At what biaxial strain in the (001) plane does the minimum direct gap of ZnInSiN3 (Cc) come to 2.274 eV, within 0.009 eV? To answer this, we carried out r2SCAN calculations with GPAW. Runs could be performed only at -1.2, 0, +1.2 and +2.4 %.

Starting at 0 %, we obtain 2.325 eV. The value is above the target. Since one run alone cannot tell us which way to go, we tried +1.2 % next and obtained 2.268 eV. This is within the tolerance, so the search is complete. Interpolation between the runs suggests that the value equals 2.274 eV at about +1.07 %.